We want the shear strain between [110] and [001] at which AlNi (CsCl type) has a mean nearest-neighbour distance of 2.429 Å, to within 0.003 Å. The runs use PET-MAD-S 1.6 in UPET. The available settings are 0, +1.5, +3 and +4.5 %. There are no runs at any other setting.

First run, at 0 %: 2.479 Å. We started at one end of the settings and landed too high. So the search continues on the only side left, with +3 %, giving 2.444 Å. Draw a straight line through the last two points: it hits the target near +4.3 %. We take +4.5 %, the closest setting, and get 2.427 Å. That is close enough to 2.429 Å, within the tolerance, so the search ends after three runs.